We sought the pressure at which the volume per atom of TiNiGe (half-Heusler) reaches 13.78 Å³ within 0.04 Å³, using LDA calculations in GPAW. Calculations are available only at the following settings: 0, 3, 6 and 12 GPa.

An initial calculation at 3 GPa yields 13.92 Å³. It is known that pressure lowers the volume per atom. As the value so far was too high, the search moved to 6 GPa, where the result was 13.70 Å³. Although the target of 13.78 Å³ is bracketed by the results at the adjacent settings 3 GPa and 6 GPa, neither result lies within the tolerance. Of the two, 6 GPa comes closest, giving 13.70 Å³. Interpolating linearly between them places the target near 4.9 GPa.